Which volume per atom gives PbTe (rock salt) a pressure of 0.6 GPa, within 0.1 GPa, is the question here, and calculations with BLYP+D3(BJ) in VASP 6.6.1 settle it. We restrict the runs to 33.055, 33.73, 35.079 and 35.753 Å³, and no intermediate settings are computed.

We begin at 35.753 Å³ and obtain −0.8 GPa. The value so far is too low. Since a smaller volume means a higher pressure, the search moves to 33.73 Å³, which gives 0.7 GPa. This meets the target of 0.6 GPa within the tolerance, so no further runs are needed. Interpolating between the runs, we expect exactly 0.6 GPa at about 33.865 Å³.